## Screening crystals of space group P-3m1 that contain oxygen for a target density

We looked for a crystal with a density of 6.5 g/cm³, within 0.3 g/cm³, among 13 crystals of space group P-3m1 that contain oxygen. Each candidate was calculated in turn with CHGNet 0.3.0 in the chgnet package. Before the search, the mean atomic mass of every candidate was available. These values are listed in the table that follows.

```
candidate  mean atomic mass (u)
Ta2NbO6                   61.20
YScGa2O6                  36.93
Li2MnO2                   20.16
Sr2MnSiO6                 35.43
Ce2ZrO6                   51.94
Gd2O3                     72.50
YScAl2O6                  28.38
K3ScV2O8                  28.01
La2SO2                    68.38
La2O3                     65.16
Mg2ZnO3                   27.00
Lu2O3                     79.59
HfSiO4                    45.10
```

For crystals of space group P-3m1 that contain oxygen, earlier work had found that the density tended to be higher when the mean atomic mass was higher. This served as a guide in choosing candidates.

The first candidate was YScGa2O6, whose density came out at 5.1 g/cm³.

This was too low, so a crystal with a higher mean atomic mass was taken next: Ce2ZrO6, whose mean atomic mass was 51.94 u. It gave 6.7 g/cm³.

It was thus the crystal that had been looked for, with a result matching the target of 6.5 g/cm³.